One at a time, 13 crystals of four elements are calculated with optB88-vdW in SIESTA until one has a formation energy of −2.78 eV/atom, within 0.10 eV/atom.

Known in advance for every candidate is its mean atomic mass, given here.

```
candidate    structure  mean atomic mass (u)
ZrNbSn2O6         Pmm2                 51.75
Na2TaNbO6       P4/mmm                 41.58
Sc2NbVSi4           Pm                 43.26
Pd2Bi2TeSe        P2_1                139.56
ZrHfNi4Si4        Cmmm                 61.68
AlIn5Sb2As4       Pmm2                 95.36
Ga3InSe2S2        P3m1                 68.26
LuAlGa2O6           R3                 43.74
KLaTi2O6          Pmm2                 36.97
La2GaNi2As        Imm2                 89.98
Ti2SiCN2          P3m1                 27.31
Ge2BiSb3Se8       C222                 96.52
Ti2TaSi4Ge2         P2                 59.36
```

Among crystals of four elements, a higher mean atomic mass has mostly gone with a higher formation energy in earlier results. The search uses this as a guide, within crystals of four elements.

1. The search starts with KLaTi2O6, whose formation energy comes out at −3.57 eV/atom.
2. The result falls short. Choosing a higher mean atomic mass leads to ZrHfNi4Si4 (61.68 u), which gives −0.72 eV/atom.
3. On a linear estimate the target needs a mean atomic mass of about 43.82 u. Among the remaining candidates, LuAlGa2O6 is closest at 43.74 u. Its result is −2.74 eV/atom.

This is the crystal that was looked for, so the search ends here.